This section determines the pressure for which K3LiO2 (Pn-3m) attains a band gap of 2.250 eV, to within 0.030 eV, using PBEsol calculations in CP2K. For this question, the available settings are 0, 4, 8, 12 and 16 GPa. Runs at any setting in between cannot be made.

The first calculation, at 0 GPa, gives 1.582 eV.

The search began at one of the two extreme settings, and the value obtained there was too low. This leaves only the settings on a single side as options, and 8 GPa was run next. It gave 2.002 eV.

Drawing a straight line through the last two runs places the target near 12.7 GPa. The closest setting that can be used is 12 GPa, and there the result is 2.147 eV.

By a linear estimate from the two most recent runs, the target lies at about 14.8 GPa. The calculation at the nearest available setting, 16 GPa, gives 2.269 eV.

This is within the tolerance, and the search ends here after four runs.

The table below lists all of the runs described above, in the order in which they were carried out.

```
pressure (GPa)	band gap (eV)
0	1.582
8	2.002
12	2.147
16	2.269
```